**Pressure and the minimum direct gap of Hf3Si3N8 (C2)**

Target: a minimum direct gap of 2.906 eV (within 0.008 eV) for Hf3Si3N8 (C2). The pressure is varied and each setting is calculated with HSE06@PBE in GPAW. All crystal structures are those relaxed with r2SCAN before the present runs. The entries for this crystal cover 0, 5, 10 and 20 GPa and no other settings.

The search begins at 0 GPa with a result of 3.077 eV. A value above the target at the end of the range leaves only one direction open. The run with 5 GPa comes next and gives 3.030 eV.

Drawing a straight line through the last two runs puts the target near 18.2 GPa. The closest available setting is 20 GPa, which gives 2.907 eV. The result lies within the tolerance, and the search stops here.